Calculations with r2SCAN in VASP 6.6.1 are carried out at several settings of pressure in order to determine where the lattice parameter a of TaN (rock salt) reaches 4.3836 Å, within 0.0010 Å. The set of admissible settings is restricted to 0, 2.5, 5 and 7.5 GPa.

At 0 GPa, the starting point, the calculation returns 4.4045 Å.

The present value is too high. As pressure usually shortens the lattice parameters, the appropriate next setting is 2.5 GPa. The calculation at this setting gives 4.3942 Å.

Fitting a straight line to the two most recent runs gives an estimate of about 5.1 GPa. The nearest setting that can be used is 5 GPa, where the result is 4.3842 Å.

This is sufficiently close to 4.3836 Å, and the search concludes at this point.